For TiAg3 (P6_3/mmc), the mean nearest-neighbour distance depends on the share of Ag replaced by Al. This search finds the share of Ag replaced by Al that gives a mean nearest-neighbour distance of 2.7562 Å, within 0.0070 Å. The calculations are done with PET-OMat-S in UPET 0.3.1. The available settings are limited to 0, 33.3, 83.3 and 100 %.

The starting setting is 0 %. The calculated value there is 2.8889 Å. The first run used the setting at one end of the range, and its value is too high. Only settings on one side of it remain. The next run uses 33.3 %. It gives 2.8150 Å. Fitting a straight line to the last two runs gives an estimate of 60 %. The run is made at 83.3 %, the nearest available setting. The result is 2.7726 Å.

The direction was right, but the step was too small. A run at 100 %, further along, follows. The result is 2.7552 Å. This meets the tolerance. The workflow ends the search. From the runs, the setting for exactly 2.7562 Å is estimated at about 99.0 % by interpolation.

The table below lists all runs described above, in the order in which they were made.

```json
[
  {"share replaced (%)": 0, "mean nearest-neighbour distance (Å)": 2.8889},
  {"share replaced (%)": 33.3, "mean nearest-neighbour distance (Å)": 2.8150},
  {"share replaced (%)": 83.3, "mean nearest-neighbour distance (Å)": 2.7726},
  {"share replaced (%)": 100, "mean nearest-neighbour distance (Å)": 2.7552}
]
```